Finding the strain along [11-20] under uniaxial stress that gives CeIr3 (R-3m) the wanted density

To find the strain along [11-20] under uniaxial stress that brings the density of CeIr3 (R-3m) to 16.62 g/cm³, within a tolerance of 0.01 g/cm³, a sequence of r2SCAN calculations was run with VASP 6.6.1. Calculations are available only at -1.6, -0.8, 0, +0.8 and +1.6 %, so the answer has to be drawn from these settings.

A calculation at 0 % provides the starting value of 16.68 g/cm³. The result so far was too high, and since stretching a crystal usually lowers its density, the next run used +0.8 %, which gave 16.65 g/cm³. Drawing a straight line through the last two points suggests roughly +1.60 %, so the run is made at the nearest setting, +1.6 %, which yields 16.62 g/cm³. This lies within the tolerance, and the search ended there.